The biaxial strain in the (001) plane at which Al8CuRuMo2 (Pmm2) reaches a given density

The question here is what biaxial strain in the (001) plane brings the density of Al8CuRuMo2 (Pmm2) to 4.61 g/cm³, within 0.02 g/cm³. Runs with PBEsol in VASP are used to find it. The settings covered by the runs are -2, -1, 0, +1 and +2 %. No other settings can be checked with this data.

A first run is made at -2 %. It gives 4.66 g/cm³. Because stretching a crystal usually lowers its density, a value that is too high tells us which side to search next. The next setting is 0 %, with a result of 4.51 g/cm³. Drawing a straight line through the last two results puts the target near -1.3 %. The closest setting that can be used is -1 %, and it gives 4.58 g/cm³. The search stops here without a setting that fits. The neighbouring settings -2 % and -1 % give results on both sides of 4.61 g/cm³, but both are outside the tolerance. The closer of the two is -1 %, with 4.58 g/cm³. A straight line between them suggests about -1.4 % as the point where the target would be met.